Screening crystals of four elements for a target volume per atom

Among 12 crystals of four elements, one with a volume per atom within 0.300 Å³ of 12.007 Å³ is sought. Calculations are performed with PBEsol in VASP for a single candidate at a time.

Known values of the mean atomic mass are listed for each candidate in the table below.

```
candidate           mean atomic mass (u)
ZrV3Si2Ge2 (Pm)                    55.69
AlGaOs4O8 (F-43m)                  70.40
NaLiCO3 (C2/m)                     14.99
NaScTi2O6 (Fm-3m)                  25.97
TiInFeCo (F-43m)                   69.37
NiCuIrRu (P4mm)                   103.88
HfSi3Ge2N8 (Pm)                    37.15
CdSn2PbS4 (C2/m)                   85.66
Li4AlAgSn2 (C2/m)                  50.00
Sr2NbAlO6 (P4/mmm)                 39.11
YGa2InN4 (P-42m)                   49.90
BaHfAl2O6 (P2_1/m)                 46.58
```

In earlier results for crystals of four elements, the crystals with a higher mean atomic mass mostly also have a larger volume per atom. The search makes use of this.

NaScTi2O6 is calculated first. Its volume per atom is 10.998 Å³. This is too low, so a crystal with a higher mean atomic mass is taken next. The choice is HfSi3Ge2N8, with a mean atomic mass of 37.15 u, and it gives 12.057 Å³. It is thus the crystal that was sought, and the search ends here.